At which biaxial strain in the (001) plane would the minimum direct gap of ZrHfTi2O8 (C222) come to 2.216 eV, within 0.004 eV? We answered this with PBE runs in CP2K. Structural relaxation had been done separately, with PBEsol. The search was limited to the settings for which runs were possible, namely -1.5, -0.75, 0, +0.75 and +1.5 %.

Starting at 0 %, we obtained 2.238 eV. As the value was too high and the direction unclear, we made a second run at -1.5 %. The result was 2.184 eV. From a straight line through the last two points, the target lay at about -0.61 %. The run at -0.75 %, the nearest setting, gave 2.214 eV. This was within the tolerance, and the search ended after three runs.